### On the pressure required for a given band gap of AlInCu2O4 (P2/m)

At what pressure does the band gap of AlInCu2O4 (P2/m) reach 1.42 eV, to within 0.01 eV? This question is addressed here by calculations with mBJ in VASP 6.6.1. The crystal structures had been relaxed beforehand with PBEsol. The set of settings at which calculations were possible is limited to 0, 1.5, 3 and 4.5 GPa.

The first calculation, at 0 GPa, gives 1.32 eV.

A value that is too low at an extreme setting leaves only one direction open. Accordingly, 1.5 GPa was examined next, and it gave 1.35 eV.

Drawing a straight line through the two most recent results suggests about 5.0 GPa. The run is therefore made at 4.5 GPa, the nearest available setting, and yields 1.42 eV.

This lies within the tolerance around the target of 1.42 eV, and the search ends after three runs.

A summary of all runs, in the sequence in which they were made, is provided below.

| pressure (GPa) | band gap (eV) |
|---|---|
| 0 | 1.32 |
| 1.5 | 1.35 |
| 4.5 | 1.42 |